## Finding the biaxial strain in its plane that gives Sn2SeS3 (single layer) the ionisation energy we want

Our task is to find the biaxial strain in its plane at which Sn2SeS3 (single layer) has an ionisation energy of 6.902 eV, within 0.010 eV. We shall do this by running r2SCAN calculations in VASP 6.6.1. Before these calculations, the crystal structures were relaxed with a different method, PBE. Runs are possible at 0, +0.75, +1.5 and +3 %, and at no other settings in between or beyond these.

Starting at 0 %, we obtain 6.842 eV.

Our first run sat at one end of the range of settings, and the value it gave was too low. The only way forward is towards the other end, so we try +0.75 % next and obtain 6.898 eV. The result is close enough to the target value of 6.902 eV, so no further runs are needed.